# Strain along [010] under uniaxial stress as a handle on the volume per atom of Nb2MoO8 (Cmm2)

I looked for the strain along [010] under uniaxial stress that brings the volume per atom of Nb2MoO8 (Cmm2) to 13.69 Å³, within 0.01 Å³, using PBEsol in GPAW. Only -3.6, -2.4, -1.2 and 0 % are available as settings for the runs, so intermediate values can't be checked directly.

At 0 %, the first calculation comes out at 13.84 Å³. The value so far is too high. Since stretching a crystal usually gives it more volume, the next setting to try is -1.2 %, which gave 13.77 Å³.

The linear estimate from the last two runs is about -2.6 %. I used the nearest available setting, -2.4 %, and got 13.71 Å³. The value moved towards the target without reaching it, so -3.6 %, further along, is next. It comes out at 13.65 Å³. No setting hits the target here. -3.6 % and -2.4 % are neighbours, and 13.69 Å³ lies between their results, but neither lands within the tolerance. The closest is -2.4 %, with 13.71 Å³. A straight line between the two results reaches 13.69 Å³ at about -2.8 %.